The question addressed is which of 12 crystals of space group Cmcm has a band gap of 1.300 eV, within 0.200 eV. The band gap is calculated one candidate at a time with LAK in VASP 6.6.1. The crystal structures had been relaxed with PBEsol before these calculations were made. The mean atomic mass of each candidate is already known and is listed below.

| candidate | mean atomic mass (u) |
|---|---|
| NaICl2O2 | 42 |
| CsCu2Br3 | 83 |
| CaAgPO4 | 35 |
| SrZrO3 | 45 |
| MnSb | 88 |
| MgSO4 | 20 |
| YScInN3 | 48 |
| NaIO2F2 | 37 |
| NaVCuO4 | 29 |
| Au2PbP2 | 133 |
| Al2Ni | 38 |
| CdAgPO4 | 45 |

In choosing candidates, use is made of earlier results for crystals of space group Cmcm, in which a smaller band gap was mostly found where the mean atomic mass was higher.

A first calculation was made for CdAgPO4, giving 1.634 eV.

That is too high, so the next candidate should have a higher mean atomic mass: YScInN3, with a mean atomic mass of 48 u. It gives 1.222 eV.

Since this crystal meets the target, it is taken as the result of the search, which required two runs.